To find which of 13 crystals of three elements comes within 0.10 eV of a band gap of 6.56 eV, I ran rev-vdW-DF2 in Quantum ESPRESSO 7.5 for one candidate at a time. Before these calculations, the structures were relaxed with PBE, a different method.

The candidates and their known mean atomic masses are as follows.

```
candidate  structure  mean atomic mass (u)
NaYF4           R-3m                    31
Cu4SnAs10        R3m                    75
Ba3BiN      P6_3/mmc                   127
Al3InAs4       P-43m                    62
TiTaC2          R-3m                    63
HgPdSi2         Cmcm                    91
ZrHfO4          Cmmm                    56
SrMg2N2        P-3m1                    33
Al3IrW          I4mm                    91
Hf3NbN4        Pm-3m                    86
Ge2TeS            Pm                    76
SrMg2Bi2       P-3m1                   111
Cu4SnSb10        R3m                   106
```

Among crystals of three elements, a higher mean atomic mass has mostly gone with a smaller band gap in earlier results. That guided the choice here.

First candidate: Al3InAs4, giving 1.13 eV.

That is too low, so the next candidate has a lower mean atomic mass: NaYF4, at 31 u. It gives 6.60 eV.

So this crystal is the one that was wanted, and no further candidates need to be checked.